Finding the right biaxial strain in the (001) plane for a chosen density in RbZn4As3 (P4/mmm)

We look for the biaxial strain in the (001) plane that gives RbZn4As3 (P4/mmm) a density of 5.41 g/cm³, within 0.01 g/cm³. Each run is a PBEsol calculation in VASP. Runs were possible at a fixed set of settings only. These were -0.5, 0, +0.5 and +1 %.

At 0 %, the calculation gives 5.44 g/cm³.

The search tries +1 % next and gets 5.38 g/cm³. The reason for this choice is simple. The value was too high, and stretching a crystal usually lowers its density.

Fitting a straight line to the last two runs gives about +0.50 %. So the next run is at +0.5 %. It gives 5.41 g/cm³.

That meets the target of 5.41 g/cm³, so the search is over.